### Search for the pressure that gives BaClF (P4/nmm) a target Debye temperature

The question is at which pressure the Debye temperature of BaClF (P4/nmm) reaches 270.5 K, within 1.0 K. Calculations with PBEsol in Quantum ESPRESSO 7.5 answer it. No runs can be made at settings other than 0, 1.5, 3 and 6 GPa.

The first setting is 0 GPa. It yields 245.5 K. The first run used a setting at one end of the range. Its result was too low. Only settings on one side now remain. The next run uses 3 GPa. It gives 260.7 K. The last two results define a straight line. It meets the target near 4.9 GPa. The next run is at 6 GPa, the nearest available setting, and gives 270.8 K. This lies within the tolerance. The search ends after three runs.